Calculations with PET-OMat-S+D3(BJ) in UPET are made, candidate by candidate, to find which of 9 crystals of space group P-4m2 that contain sulfur reaches a lattice parameter a of 3.91 Å within 0.02 Å. The table below lists the known mean atomic mass of each candidate.

```
candidate  mean atomic mass (u)
Zn4TeS3                    60.7
CuInS2                     60.6
CdZnS2                     60.5
Cd4TeS3                    84.2
Mg2SeS                     39.9
Hg4TeS3                   128.3
Zn2SeS                     60.4
Zn3CdS4                    54.6
ZrHfS4                     66.3
```

A trend is known from earlier results for crystals of space group P-4m2 that contain sulfur: a higher mean atomic mass mostly goes with a larger lattice parameter a. It is applied here to guide the choice.

A value of 3.95 Å is calculated for the first candidate, CdZnS2.

As the last value lies above the target, Zn3CdS4, with a lower mean atomic mass of 54.6 u, follows. It yields 3.87 Å.

A straight line through the last two results puts the target at a mean atomic mass of about 57.5 u. Of the remaining candidates, Zn2SeS comes nearest (60.4 u) and gives 3.90 Å.

This crystal is therefore the one sought, and the search ends after three runs.